### A search over crystals of three elements for a chosen maximum atomic spin moment

The task is to find, among 11 crystals of three elements, a crystal whose maximum atomic spin moment is 3.410 μB to within 0.100 μB. Each candidate is calculated in turn with PBE, using VASP. From earlier calculations we know the density of states near the Fermi level of each candidate, and these values are collected in the table that follows.

\begin{tabular}{lrr}
\hline
candidate & structure & DOS within 0.2 eV of the Fermi level (states/eV per atom) \\
\hline
CoNiPt & I4mm & 1.167 \\
GdB2C2 & P4/mbm & 0.225 \\
Mn2PdPt & P4/mmm & 0.530 \\
Fe2Ni5Cu & Pmmm & 0.762 \\
ZrVN2 & P-3m1 & 0.556 \\
Al5Co3Rh2 & P-6m2 & 0.801 \\
Mn2TeS & R-3m & 0.611 \\
KFeSe2 & C2/c & 0.437 \\
Mn6AlGe & P4/mmm & 1.204 \\
NiCu2Ru & P4/mmm & 1.448 \\
Zn2FeSi & Heusler & 0.820 \\
\hline
\end{tabular}

Among crystals of three elements, earlier results show that the maximum atomic spin moment is mostly smaller when the density of states near the Fermi level is higher, which gives us a sensible order in which to test the candidates. We start with NiCu2Ru, whose maximum atomic spin moment comes out as 0.803 μB. Since we are below the target, the next candidate should have a lower density of states near the Fermi level. We choose Al5Co3Rh2, whose density of states near the Fermi level is 0.801 states/eV per atom, and get 1.945 μB. The result lies below the target. Following the rule of thumb, we pick a crystal whose density of states near the Fermi level is lower, namely Mn2PdPt (0.530 states/eV per atom), and obtain 3.942 μB. A straight line through the last two results puts the target at a density of states near the Fermi level of about 0.602 states/eV per atom. Nearest remaining: Mn2TeS (0.611 states/eV per atom), which gives 3.938 μB. Too high. A crystal with a higher density of states near the Fermi level should bring us closer, so we try Fe2Ni5Cu with 0.762 states/eV per atom, which gives 2.917 μB. We were looking for a crystal that meets the target of 3.410 μB, and five runs have not produced one. Following the rule that guided the search and taking the results so far into account, such a crystal would need a density of states near the Fermi level somewhere between 0.611 states/eV per atom and 0.762 states/eV per atom. None of the candidates still untried lies in that range, so the search closes here, with the 2.917 μB of Fe2Ni5Cu as the closest result.